In this search, the setting that changes is the share of Ni replaced by Pt, and the goal is a volume per atom of 15.832 Å³ for YFeNi4 (P-6m2), within 0.200 Å³. All runs use SevenNet-0 in SevenNet 0.13.0. It helps to keep in mind that the calculations cover just 0, 25, 50, 75 and 100 %, and nothing beyond these settings.

The search opens at 100 %, with a result of 17.843 Å³.

The first run already used a setting at one end of the available range, and its result came out too high. That leaves only settings on one side to try, so the next run uses 50 %. It gives 15.894 Å³.

This result is within the tolerance, which brings the search to an end.